The task is to locate the pressure for which the volume per atom of GeSn5C4 (R3m) equals 17.339 Å³, with a tolerance of 0.100 Å³. All runs use MACE-MPA-0 in MACE. Runs can be carried out at 0, 5, 10, 15 and 20 GPa, and at no other settings.

For the first run, at 0 GPa, the value obtained is 18.373 Å³.

As the result is too high and pressure lowers the volume per atom, the search moves to 10 GPa. That run gives 17.002 Å³.

The runs at 0 GPa and 10 GPa fall on either side of the target. A run at 5 GPa, between them, gives 17.558 Å³.

The target 17.339 Å³ falls between the results for 5 GPa and 10 GPa, which are adjacent settings. Both miss the tolerance. Closest: 5 GPa, at 17.558 Å³. A straight line between the two results crosses the target near 7.0 GPa.